At what share of Sb replaced by As does the bulk modulus of AlGaIn2Sb4 (Pmm2) come to 46 GPa, within 1 GPa? I answered this with PBEsol calculations in VASP 6.6.1. It should be said that runs could only be carried out at 0, 25, 50 and 75 %, and no intermediate settings were considered.

The first run, at 0 %, gives 44 GPa.

The first run used the setting at one end of the available range, and the value it gave was too low. This meant that only the settings on one side of it were left to try, so the next run used 25 %, which gave 50 GPa.

None of the available settings met the tolerance. The target, 46 GPa, lies between the results for 0 % and 25 %, two neighbouring settings, and 0 % comes closest with 44 GPa. Drawing a straight line between the two results gives an estimate of about 8 % for the target.